# Screening crystals that contain oxygen by minimum direct gap

Goal: a minimum direct gap of 3.19 eV, within 0.10 eV, among 9 crystals that contain oxygen. The minimum direct gap comes from PBE+D3 calculations in Quantum ESPRESSO, one candidate at a time. All structures had first been relaxed using PBE.

Each candidate's mean atomic mass is already available and appears in the table below.

```
candidate        mean atomic mass (u)
KBiO2 (R-3m)                    70.02
ZnAgP2HO7 (P-1)                 29.02
NaLi7O4 (P-43m)                 11.30
ZnO (wurtzite)                  40.69
MgZnO2 (P-4m2)                  30.42
SiGeO4 (Cmmm)                   27.45
MgZnO2 (R3m)                    30.42
Si2CO6 (C2)                     18.24
Mg3ZnO4 (R-3m)                  25.29
```

For crystals that contain oxygen, those whose mean atomic mass is higher have mostly had a minimum direct gap that is smaller, according to earlier results. That guides which candidate comes next. NaLi7O4 is calculated first and gives 4.45 eV. Above target. The next choice is SiGeO4, with a higher mean atomic mass of 27.45 u, giving 2.65 eV. A linear estimate from the last two results gives a mean atomic mass of about 22.61 u. The closest remaining candidate is Mg3ZnO4 (25.29 u). Its result is 3.21 eV. So this is the crystal that fits the target of 3.19 eV. The search ends after three runs.